Our goal is to find, among 14 crystals of space group C2/m, a crystal with a Young's modulus of 214 GPa, to within 10 GPa. The Young's modulus is calculated with PET-OMAD-S in UPET 0.3.1, one candidate at a time. The table below lists the formation energy for each candidate, taken from earlier calculations.

| candidate | formation energy (eV/atom) |
|---|---|
| MgAu2SnSe4 | -0.331 |
| Mg2Al5 | 0.031 |
| Ba3Ge2Pb7 | -0.360 |
| LaSc4InN6 | -1.449 |
| Pb7SeS6 | -0.545 |
| VWSi4 | -0.500 |
| TiNb2Al9 | -0.415 |
| Y2Sc5N7 | -1.993 |
| SrCaCd4As4 | -0.607 |
| TiTa2VC4 | -0.725 |
| TiAl4Mo | -0.322 |
| Ti7NbN8 | -1.867 |
| Zr5HfN6 | -1.972 |
| Ta2Nb3WC6 | -0.516 |

We can use a trend from earlier results: among crystals of space group C2/m, when the formation energy goes up, the Young's modulus mostly goes down. So when the Young's modulus should be lower, we pick a candidate whose formation energy is higher.

1. We start with Mg2Al5, and its Young's modulus comes out as 71 GPa.
2. As the result falls short of the target, SrCaCd4As4, with a lower formation energy of -0.607 eV/atom, is calculated next and gives 73 GPa.
3. This is below the target. The next crystal is LaSc4InN6, whose formation energy of -1.449 eV/atom is lower. It gives 220 GPa.

This result is close enough to 214 GPa, which makes it the crystal we were after.